### Tuning the in-plane stress of GaAs (wurtzite) by biaxial strain in the (0001) plane

This entry seeks the biaxial strain in the (0001) plane at which GaAs (wurtzite) has an in-plane stress of 2.087 GPa. A deviation of 0.400 GPa is accepted. The runs use r2SCAN in the unnamed code. Runs are available only at the following settings: -2.4, -1.2, +1.2 and +2.4 %.

The first run, at -1.2 %, gives -2.232 GPa. The result up to now is too low. The relevant fact is that more stretching needs more tensile stress. This points toward +2.4 %. At +2.4 % the value is 3.826 GPa.

A linear estimate from the last two runs puts the target near +1.4 %. The run is made at +1.2 %, the closest setting. The result is 2.021 GPa. This lies within the tolerance, and the search ends.